Here 15 crystals that contain silicon are searched for a maximum zone-centre phonon frequency without LO shift of 1154 cm⁻¹, within 40 cm⁻¹. PET-OMat-S runs in UPET take them one after another. Each candidate comes with a known mean atomic mass, as follows:

```
candidate,structure,mean atomic mass (u)
Co5Ni3SiGe3,P3m1,59.73
Si4GeSn2C,Pm,54.30
Si3Ge3P8,P-6,39.28
CuRuSi2,P4/mmm,55.20
ZnSiH6,Imma,12.44
HfNi3Si3Ge,Pm,63.93
Si3Ge3N8,R-3m,29.59
Ti4AlSiC2,P-6m2,33.82
Ni6Si2C,P-62m,46.70
Li2CdSiGe2,R3m,49.94
Nb3Si,Cu3Au type,76.70
CoPt3Si2Ge2,P4mm,105.70
Na6SiTe,P-6m2,36.70
Co3PtRu2Si3,Amm2,73.14
SiO2,P6_422,20.03
```

In earlier results on crystals that contain silicon, mean atomic masses and maximum zone-centre phonon frequencies without LO shift mostly move in opposite directions: a higher mean atomic mass, a lower maximum zone-centre phonon frequency without LO shift. That guides the choice. To begin, Nb3Si was calculated. It gives 272 cm⁻¹. To bring the value up, the next candidate has a lower mean atomic mass: Si3Ge3N8 (29.59 u). It returns 854 cm⁻¹. Too low. A crystal with a lower mean atomic mass comes next: ZnSiH6, at 12.44 u. It gives 1899 cm⁻¹. Linear estimate from the last two results: a mean atomic mass near 24.67 u. Of the remaining candidates, SiO2, at 20.03 u, comes nearest. Result: 1167 cm⁻¹. Done in four runs: this crystal is the one that was looked for.